## Solving for strain along [010] under uniaxial stress at a prescribed transverse strain of MgCd2HgSe4 (Pmm2)

Task: find the strain along [010] under uniaxial stress at which MgCd2HgSe4 (Pmm2) has a transverse strain of −1.0 % (tolerance 0.1 %). Method: PBE, in VASP 6.6.1. Only the settings -3, -1.5, +1.5 and +3 % are available for calculation.

Run 1 (−1.5 %): 0.5 %. The value so far is too high. Since a crystal that is stretched in one direction usually shrinks across it, the next setting is +1.5 %, on the side this indicates. It gives −0.5 %. Estimate (straight line, last two runs): +3.0 %. Available setting closest to it: +3 %, with −1.0 %. The target is −1.0 %, and this result is within the tolerance. Total: three runs.